Which of 12 crystals that contain aluminium has a band gap of 2.6 eV, within 0.1 eV? The band gap is calculated with PW91 in VASP, one candidate at a time. The crystal structures were relaxed beforehand with PBEsol, a different method from the one used for these values.

We already have the mean atomic mass for all candidates, as listed here.

```
candidate     structure  mean atomic mass (u)
AlGaO3              R32                 28.94
Al3Ga5N8          I-4m2                 33.85
Al3GaTe4          I-42m                 82.63
GaAl3N4           P-43m                 25.84
AlGaIn6N8            Cm                 56.11
Nb4Al6Ag3Si3       Pmm2                 58.84
Y3AlN4           I4/mmm                 43.72
La2YAlO6         P4/mmm                 48.97
Al6CoNiRu          Imm2                 42.29
ZnAl2Ga2Pt          R3m                 75.64
AlCl2              Pnna                 32.63
ScAlN2             C2/m                 24.99
```

In previous results for crystals that contain aluminium, the band gap is mostly smaller when the mean atomic mass is higher. That trend guides which candidate to try.

Candidate 1 is Al3GaTe4. The calculation gives 0.0 eV. That is below the target, so the next candidate has a lower mean atomic mass: AlGaIn6N8, at 56.11 u. It gives 0.5 eV. Below the target. Next is AlCl2, with a mean atomic mass of 32.63 u, which is lower. The calculation gives 3.3 eV. The linear estimate from the last two results is a mean atomic mass of about 38.50 u. The closest remaining candidate is Al6CoNiRu (42.29 u). It gives 0.0 eV. A straight line through the last two results puts the target at a mean atomic mass of about 34.68 u. Of the crystals left, Al3Ga5N8 comes nearest, at 33.85 u, and gives 2.6 eV. So this crystal meets the target 2.6 eV, and no further candidates need to be checked.